The strain normal to the plane of Cs2AlGaS4 (C2) as a function of the biaxial strain in the (001) plane

The question is at which biaxial strain in the (001) plane the strain normal to the plane of Cs2AlGaS4 (C2) reaches -0.90 %, to within 0.10 %. Calculations with GPAW at the PBEsol level are used to answer it. Calculations are, however, available only at -2.4, -1.2, +1.2 and +2.4 %, so the answer must be drawn from these settings alone.

The first run, at -1.2 %, gives 0.47 %. +1.2 % is the setting taken next. The reasoning is straightforward: the value is at present too high, and a crystal that is stretched in a plane usually gets thinner across it. At +1.2 % the calculation gives -0.46 %. On a linear estimate, the target should be met at approximately +2.3 %. The closest setting on offer is +2.4 %, and there the result is -0.93 %. The result lies within the tolerance, so no further runs are needed.